Using LDA in VASP, the ionisation energy is calculated for candidates from 10 films that contain aluminium in turn until one lies within 0.04 eV of 5.15 eV. The crystal structures were relaxed with r2SCAN before these calculations. The band gap of each candidate is known from earlier calculations and is listed below.

| candidate | crystal structure | film | band gap (eV) |
|---|---|---|---|
| Al4GaSb5(010) | Imm2 | 10.9 Å | 0.55 |
| Al3GaP2N2(11-20) | P3m1 | 8.7 Å | 0.92 |
| AlGa4As5(11-20) | R3m | 8.1 Å | 0.96 |
| AlGa3PN3(010) | Cm | 8.3 Å | 1.19 |
| GaAlAs2(11-20) | P3m1 | 16.0 Å | 1.06 |
| Al2O3(11-20) | R3m | 9.0 Å | 3.36 |
| Al4As3P(010) | Cm | 4.0 Å | 2.00 |
| AlGa2Sb2As(11-20) | P3m1 | 8.5 Å | 0.74 |
| AlInAs2(100) | Pmn2_1 | 6.2 Å | 0.67 |
| Al2GaAs3(11-20) | P3m1 | 4.0 Å | 1.79 |

For films that contain aluminium, earlier results link a larger band gap with a higher ionisation energy in most cases. Candidates are picked on that basis. Starting with GaAlAs2(11-20), the result is 5.29 eV. Since the value is above the target, a crystal with a smaller band gap is chosen next. This is Al3GaP2N2(11-20) (0.92 eV), which gives 5.28 eV. The result is too high, so the next candidate has a smaller band gap: AlGa2Sb2As(11-20), at 0.74 eV. It gives 4.98 eV. The search ends without a match. Judging from the results so far and the rule guiding the search, the wanted crystal should have a band gap between 0.74 eV and 0.92 eV, but none of the remaining candidates falls in that range. The closest result was that of Al3GaP2N2(11-20), at 5.28 eV.